Calculations with PBE in ABINIT are used to find, among 8 crystals that contain potassium, a crystal whose density equals 2.26 g/cm³ to within 0.08 g/cm³. Only one candidate is calculated at a time.

For all candidates, the mean atomic mass is available beforehand. The values are listed below.

| candidate | structure | mean atomic mass (u) |
|---|---|---|
| K4LiInF8 | C2/m | 30.7 |
| KLiPdBr4 | Pmmm | 67.4 |
| K2PtCl6 | Fm-3m | 54.0 |
| K2Be2SbAs | P-6m2 | 48.8 |
| Cs2KInF6 | Fm-3m | 53.4 |
| KBiO3 | R-3 | 59.2 |
| KH | rock salt | 20.1 |
| KZnF3 | cubic perovskite | 32.3 |

Among crystals that contain potassium, earlier results indicate that the density is mostly higher where the mean atomic mass is higher. This trend was used in selecting candidates.

1. The calculation for KH, chosen as the first candidate, gives 1.44 g/cm³.
2. With the result below the target, KZnF3 is selected next for its higher mean atomic mass of 32.3 u. This yields 3.83 g/cm³.
3. Since the value is too high, the search moves to a lower mean atomic mass. For K4LiInF8, with 30.7 u, 2.88 g/cm³ is obtained.

The search for a crystal with 2.26 g/cm³ was ended after three runs. The results indicate that such a crystal should have a mean atomic mass between 20.1 u and 30.7 u, yet the untried candidates all lie outside this range. The closest result is that of K4LiInF8, 2.88 g/cm³.